We searched 10 crystals of 5 elements for one with a transverse speed of sound of 2.921 km/s, within 0.090 km/s, computing the transverse speed of sound of each candidate in turn with HSE06 in the unnamed plane-wave code.

Earlier calculations give the volume per atom of each candidate, listed below.

```json
[
  {"candidate": "MgZnSi2Sb2As2", "structure": "C2", "volume per atom (Å³)": 25.558},
  {"candidate": "Ga2CuAgTe3Se", "structure": "P1", "volume per atom (Å³)": 27.763},
  {"candidate": "CdCuAgSiS4", "structure": "I-4", "volume per atom (Å³)": 20.873},
  {"candidate": "Ga2CuPSeS", "structure": "C222_1", "volume per atom (Å³)": 20.467},
  {"candidate": "AlB2SbAsP", "structure": "Cm", "volume per atom (Å³)": 17.366},
  {"candidate": "Ga2CuAgTeSe3", "structure": "P1", "volume per atom (Å³)": 24.958},
  {"candidate": "Ga4Cu2P2SeS3", "structure": "C2", "volume per atom (Å³)": 19.959},
  {"candidate": "MgCu2SiSe2S2", "structure": "Fmm2", "volume per atom (Å³)": 20.491},
  {"candidate": "ZnGa2CdCu2S6", "structure": "P1", "volume per atom (Å³)": 20.146},
  {"candidate": "Al2B4Sb2AsP3", "structure": "Cm", "volume per atom (Å³)": 17.008}
]
```

In earlier results for crystals of 5 elements, the transverse speed of sound was mostly lower where the volume per atom was larger. The search uses this as a guide. A first calculation for MgCu2SiSe2S2 yields a transverse speed of sound of 2.625 km/s. The result is under the target, so the next choice was Ga4Cu2P2SeS3, with its smaller volume per atom of 19.959 Å³. It gives 3.033 km/s. This is too high, so we turned to a crystal with a larger volume per atom: Ga2CuPSeS, whose volume per atom is 20.467 Å³, gives 2.920 km/s. The target, 2.921 km/s, is thus matched within the tolerance, and the search ends with this crystal after three runs.